# Finding the biaxial strain in the (100) plane at which HfTiPb2O6 (I4mm) reaches a target strain normal to the plane

In this protocol the biaxial strain in the (100) plane is varied until the strain normal to the plane of HfTiPb2O6 (I4mm), calculated with r2SCAN in VASP 6.6.1, matches −0.7 % within 0.1 %. Only the settings -2, -1, +1 and +2 % are admissible in the runs, which means that the search proceeds over these values alone.

A first calculation at −2 % gives a value of 1.5 %.

As the current result is too high and a crystal that is stretched in a plane usually gets thinner across it, the search continues on the side this indicates, with +1 %. That run gives −0.7 %. With this value inside the tolerance, the search is complete after two runs.